**The maximum zone-centre phonon frequency without LO shift of crystals of three elements: a screening study**

PBEsol calculations in VASP, done one candidate at a time, are used to find which of 8 crystals of three elements has a maximum zone-centre phonon frequency without LO shift within 30 cm⁻¹ of 497 cm⁻¹. The following table collects the mean nearest-neighbour distance of the candidates, as obtained in earlier calculations.

```
candidate  structure  mean nearest-neighbour distance (Å)
ZnNi2Ge      Heusler                                 2.48
ZrPb2O6        P-3m1                                 2.23
Cu2SiO3       Cmc2_1                                 1.71
Ge2N2O          Imm2                                 1.79
BSbN2          P-4m2                                 1.78
Mg3CdSe4       P-43m                                 2.58
Na2OsBr6       Fm-3m                                 2.71
RbLuTe2         R-3m                                 3.17
```

For crystals of three elements, earlier results suggest that the maximum zone-centre phonon frequency without LO shift is mostly lower where the mean nearest-neighbour distance is larger. We use this as a guide. First, RbLuTe2 is calculated, with a result of 145 cm⁻¹. The result is too low. Going to a smaller mean nearest-neighbour distance leads us to Mg3CdSe4 (mean nearest-neighbour distance 2.58 Å), with a result of 298 cm⁻¹. We next take Ge2N2O, whose mean nearest-neighbour distance of 1.79 Å is closest to the linear estimate of 1.81 Å from the last two results. It gives 874 cm⁻¹. From a straight line through the two most recent results, the target corresponds to a mean nearest-neighbour distance of about 2.31 Å. The closest remaining crystal is ZrPb2O6 (2.23 Å), with a result of 509 cm⁻¹. That is within the tolerance, so the search ends with this crystal.